Calculations with rVV10 in VASP, one candidate at a time, are used to find which of 8 crystals with the zinc-blende structure has a mean nearest-neighbour distance of 2.364 Å, allowing 0.030 Å.

The table below lists the mean atomic mass of each candidate, which is already known.

| candidate | mean atomic mass (u) |
|---|---|
| GeS | 52 |
| CdS | 72 |
| GaN | 42 |
| InN | 64 |
| PtSi | 112 |
| AlN | 20 |
| HgS | 116 |
| ZnS | 49 |

Among crystals with the zinc-blende structure, the mean atomic mass and the mean nearest-neighbour distance tend to rise together in earlier results, so a higher mean atomic mass points to a larger mean nearest-neighbour distance. This helps decide where to look.

For HgS, the first crystal tried, the result is 2.611 Å.

Since the value is above the target, the search moves to a crystal with a lower mean atomic mass, namely CdS (72 u), which gives 2.575 Å.

The value lies above the target. A lower mean atomic mass is needed, and ZnS, with 49 u, gives 2.364 Å.

The result sits close enough to the target to settle the matter, and the search ends with this crystal after three runs.